Searching crystals of space group R-3m that contain chlorine for a chosen mean nearest-neighbour distance

Among 12 crystals of space group R-3m that contain chlorine, we look for one with a mean nearest-neighbour distance of 3.80 Å, to within 0.04 Å. Each candidate is calculated in turn with PBEsol, using Quantum ESPRESSO.

The mean atomic mass is already known for each candidate, as listed below.

\begin{tabular}{lr}
\hline
candidate & mean atomic mass (u) \\
\hline
Ca2NCl & 32.40 \\
Li4NCl & 12.87 \\
CsCdCl3 & 70.33 \\
Ba2CuClO2 & 67.61 \\
Cs3RbI3Cl & 112.54 \\
CsKCl2 & 60.73 \\
K5BrCl4 & 41.72 \\
Li5BrCl4 & 25.64 \\
Na5BrCl4 & 33.67 \\
Ba10As5Br4Cl & 105.15 \\
CsZnCl3 & 60.93 \\
K5ICl4 & 46.42 \\
\hline
\end{tabular}

For crystals of space group R-3m that contain chlorine, earlier results suggest that where the mean atomic mass is higher, the mean nearest-neighbour distance is mostly larger as well. That points us toward the next candidate.

First we calculate K5BrCl4 and obtain 3.14 Å.

That is too low, so we turn to a crystal with a higher mean atomic mass: CsCdCl3, whose mean atomic mass is 70.33 u. It gives 2.82 Å.

The result for CsCdCl3 moved away from the target, against the rule of thumb, so the mean atomic mass is not all that counts. We continue with the search. Since the value is too low, we pick a candidate with a higher mean atomic mass. That is Cs3RbI3Cl, at 112.54 u, which yields 3.79 Å.

That matches the target of 3.80 Å, so this crystal is the one sought.